**Adjusting the strain normal to the plane of NbGa2Ni9 (P4/mmm) by varying the biaxial strain in the (001) plane**

We look for the biaxial strain in the (001) plane that brings the strain normal to the plane of NbGa2Ni9 (P4/mmm) to -2.43 % within 0.20 %, calculating with PBEsol in GPAW 26.7.0. Calculations are available only at the following settings: -2, -1, +1 and +2 %.

Run 1 is made at +1 %. It gives -1.24 %. The present result is too high, and a crystal that is stretched in a plane usually gets thinner across it. This points to +2 % as the next setting. There the value comes out at -2.52 %. This value satisfies the tolerance, so the protocol stops at this point. An exact value of -2.43 % would, by interpolation, lie at about +1.93 %.